Maximum zone-centre vibration frequency of ZnTe (zinc blende) as a function of share of Te replaced by Se

The share of Te replaced by Se required for ZnTe (zinc blende) to have a maximum zone-centre vibration frequency of 211.72 cm⁻¹, within a tolerance of 2.00 cm⁻¹, is found through a series of PBEsol calculations in VASP 6.6.1. Runs can be carried out at 0, 25, 50, 75 and 100 %, and at no other setting.

The search begins at 100 %, where the result is 216.39 cm⁻¹. The value from the first run, made at the end of the available range, is too high. The search accordingly moves to the settings that remain on one side, beginning with 75 %, which gives 206.42 cm⁻¹. No available setting meets the target within the tolerance. The target of 211.72 cm⁻¹ lies between the results for the neighbouring settings 75 % and 100 %, but neither result is close enough. The nearest is 100 %, with 216.39 cm⁻¹, and a linear interpolation between the two reaches the target at about 88 %.